# Tuning Y3TaO7 (Cmcm) to a wanted lattice parameter c by varying the pressure

To find the pressure that brings the lattice parameter c of Y3TaO7 (Cmcm) to 7.421 Å (within 0.008 Å), I ran a series of PET-OMat-S+D3(BJ) calculations with UPET. The settings available are 0, 4, 8 and 16 GPa. No other values can be run.

I started at 0 GPa, which gives 7.472 Å. The value so far is too high. Since pressure usually shortens the lattice parameters, the next setting to try is 8 GPa, and that gives 7.384 Å. From the last two results, a straight line hits the target at roughly 4.6 GPa. The nearest setting, 4 GPa, gives 7.426 Å. The result is within the tolerance around the target, which ends the search after three runs.